### Search over biaxial strain in the (001) plane for a chosen volume per atom of SiGeSn2O8 (Pm)

For SiGeSn2O8 (Pm), the biaxial strain in the (001) plane that gives a volume per atom of 10.533 Å³, within 0.008 Å³, is sought with rigid-ion Morse calculations in LAMMPS. Only the settings 0, +0.5, +1 and +1.5 % are available for runs.

The search starts at 0 % and gets 10.372 Å³. So far the result is too low, and stretching a crystal usually gives it more volume. The search therefore moves to +0.5 %: 10.426 Å³.

On a straight line through the last two points, the target lies at about +1.49 %. A run at the nearest setting, +1.5 %, gives 10.535 Å³. The result lies within tolerance, and the search is complete after three runs.